Finding the share of Ga replaced by Al that gives Ga6PN5 (Cm) a target formation energy

At which share of Ga replaced by Al does the formation energy of Ga6PN5 (Cm) come to -0.71 eV/atom, within 0.04 eV/atom? Calculations with PBEsol in VASP answer this. The data set covers 0, 33.3, 50, 83.3 and 100 % and no intermediate settings.

First, at 50 %: -0.82 eV/atom. One run cannot show the direction, and this one came out too low. The next run, at 100 %, gives -1.19 eV/atom. A linear estimate from the previous two runs gives about 35 %. Next comes 33.3 %, the nearest available setting, with -0.69 eV/atom. This is within the tolerance, so the search ends here.

In the order in which they were made, the runs described above are as follows.

\begin{tabular}{lr}
\hline
share replaced (\%) & formation energy (eV/atom) \\
\hline
50 & -0.82 \\
100 & -1.19 \\
33.3 & -0.69 \\
\hline
\end{tabular}